The goal is to find the biaxial strain in the (001) plane at which the density of AmO2 (fluorite) comes to 11.91 g/cm³, give or take 0.02 g/cm³. The tool for this is PBEsol, run in the unnamed code. The calculations could be run only at 0, +0.75, +1.5 and +2.25 %.

At 0 %, the first calculation yields 12.08 g/cm³. The result is too high. Basic physics says that stretching a crystal usually lowers its density. This makes +1.5 % the sensible next setting. It returns 11.84 g/cm³. The last two runs define a straight line. It hits the target at roughly +1.06 %. At +0.75 %, the nearest setting, the value is 11.96 g/cm³. Here the search comes up empty. The target of 11.91 g/cm³ falls between the results of the neighbouring settings +0.75 % and +1.5 %. Neither one is close enough. +0.75 % comes nearest, with 11.96 g/cm³. Interpolating in a straight line suggests the target would be reached at about +1.06 %.

The table below lists every run described above, in the order in which it was made.

| strain (%) | density (g/cm³) |
|---|---|
| 0 | 12.08 |
| 1.5 | 11.84 |
| 0.75 | 11.96 |